Finding the biaxial strain in the (0001) plane that gives RbKSn2O3 (R-3m) its target band gap

At which biaxial strain in the (0001) plane does the band gap of RbKSn2O3 (R-3m) hit 1.50 eV, within 0.01 eV? We find out by running HSE06@PBE calculations in GPAW. We did not relax the structures in this step. That had already been done with LDA. Keep in mind that the calculations can only be done at -0.8, 0, +0.8 and +1.6 %.

We start at 0 % and get 1.55 eV. Since the result is too high and a single run gives no direction, we add a run at +0.8 %, which gives 1.59 eV. A straight line through the last two runs reaches the target at about -1.00 %. The nearest available setting is -0.8 %, which gives 1.50 eV. Good enough: it is inside the tolerance band around 1.50 eV, so no further runs are needed.

The runs described above are gathered in the following table, listed in the order they were run.

| strain (%) | band gap (eV) |
|---|---|
| 0 | 1.55 |
| 0.8 | 1.59 |
| -0.8 | 1.50 |